Among 12 crystals of two elements, one with a maximum zone-centre phonon frequency without LO shift of 519.68 cm⁻¹, within 20.00 cm⁻¹, was sought. The maximum zone-centre phonon frequency without LO shift was calculated for one candidate at a time with CP2K 2026.2 at the PBE level.

Values of volume per atom from earlier calculations are collected below for all candidates.

| candidate | volume per atom (Å³) |
|---|---|
| AlIn (WC type) | 22.606 |
| ZrSi2 (I4/mmm) | 16.504 |
| SiO2 (P4_2/mnm) | 8.008 |
| Si3C (P-4m2) | 14.866 |
| CdSe (rock salt) | 23.968 |
| CrN (rock salt) | 9.119 |
| YP (rock salt) | 22.824 |
| ScTe (NiAs type) | 25.673 |
| YSe (rock salt) | 24.000 |
| Nb2Se5 (I4/mmm) | 40.382 |
| Nb3Pt (Pm-3n) | 17.415 |
| BAs (zinc blende) | 14.010 |

The selection is guided by earlier results for crystals of two elements, in which a larger volume per atom mostly went with a lower maximum zone-centre phonon frequency without LO shift. For ZrSi2, calculated first, the result was 276.39 cm⁻¹. The value falls short of the target. Accordingly, SiO2, whose volume per atom is smaller at 8.008 Å³, was calculated next and yielded 904.92 cm⁻¹. A linear estimate from the last two results indicated a volume per atom of about 13.215 Å³. The nearest remaining candidate, BAs (14.010 Å³), yielded 680.94 cm⁻¹. A result above the target was obtained, so Si3C was selected, having a larger volume per atom of 14.866 Å³. The calculation gave 615.48 cm⁻¹. The search was ended without a match. From the results obtained so far and the rule by which the search was guided, the volume per atom of the wanted crystal is expected to lie between 14.866 Å³ and 16.504 Å³, but none of the untried candidates falls in that interval. The closest result was obtained for Si3C, with 615.48 cm⁻¹.